The aim is to find the share of Al replaced by Ga that brings the volume per atom of AlInO3 (R3c) to 11.23 Å³, within 0.05 Å³. This is done by a sequence of calculations with PBE in the unnamed plane-wave code. The settings open to calculation are restricted to 0, 25, 50, 75 and 100 %.

The starting point is 0 %, for which 10.54 Å³ is found. A value that is too low was obtained in the first run, which used the end point of the range of settings. The remaining settings all lie on one side of it, and 50 % is taken next. It gives 11.01 Å³.

A linear estimate from the last two runs places the target at about 73 %. The run is therefore made at 75 %, the nearest available setting, and yields 11.25 Å³. This value lies within the tolerance of the target, so the search is concluded after three runs.

All runs described in the preceding paragraphs are collected in the following table, in the order in which they were performed.

| share replaced (%) | volume per atom (Å³) |
|---|---|
| 0 | 10.54 |
| 50 | 11.01 |
| 75 | 11.25 |